For PtIrO4 (Cmmm), which strain along [100] under uniaxial stress gives a density of 11.27 g/cm³? Within 0.02 g/cm³ is close enough. Calculations with MACE-MPA-0 in MACE 0.3.16 will tell. Only a fixed set of settings is allowed: -2, -1, 0, +1 and +2 %.

We start at 0 %. The result is 11.14 g/cm³. So far the value is too low. Since stretching a crystal usually lowers its density, the search moves to −1 %. The result is 11.22 g/cm³. A linear estimate from the last two points puts the target near −1.6 %. We run at −2 %, the closest setting on offer, and get 11.30 g/cm³. We stop here with no setting found. Between the neighbours −2 % and −1 %, the results straddle 11.27 g/cm³. Neither is within the tolerance. −2 % is nearest, giving 11.30 g/cm³. A straight line through both results hits the target at around −1.6 %.

The runs above are summarised in the table that follows, in the order in which they were made.

```
strain (%)	density (g/cm³)
0	11.14
-1	11.22
-2	11.30
```